This example searches 14 crystals of space group R-3m for a maximum zone-centre phonon frequency without LO shift of 213 cm⁻¹, within 8 cm⁻¹. Using the unnamed code with rVV10, we calculate the candidates one by one. The mean atomic mass is already known for every candidate and is listed in the table below.

| candidate | mean atomic mass (u) |
|---|---|
| C | 12.01 |
| Sc2SnTe4 | 102.72 |
| SnSb2Te4 | 124.66 |
| Sn3TeSe8 | 92.96 |
| Sc2GeTe4 | 96.13 |
| PbS2 | 90.44 |
| ZrTe2 | 115.47 |
| MgSc2Se4 | 61.44 |
| Ga2GeTe4 | 103.21 |
| CdCl2 | 61.10 |
| CdI2 | 122.07 |
| Bi2Sb2S3 | 108.24 |
| Sc2PbTe4 | 115.36 |
| SnI2 | 124.17 |

The choice is guided by earlier results for crystals of space group R-3m. In these, a higher mean atomic mass mostly comes with a lower maximum zone-centre phonon frequency without LO shift. Our first choice is SnSb2Te4, and its maximum zone-centre phonon frequency without LO shift turns out to be 153 cm⁻¹. Below the target: a lower mean atomic mass is needed, and CdI2, at 122.07 u, gives 141 cm⁻¹. The result for CdI2 moved away from the target, against the rule of thumb. So the mean atomic mass is not all that counts. The search continues. As the value falls short of the target, a crystal with a lower mean atomic mass is chosen next. This is ZrTe2, at 115.47 u, and the result is 209 cm⁻¹. That is close enough to 213 cm⁻¹, and the search ends with this crystal.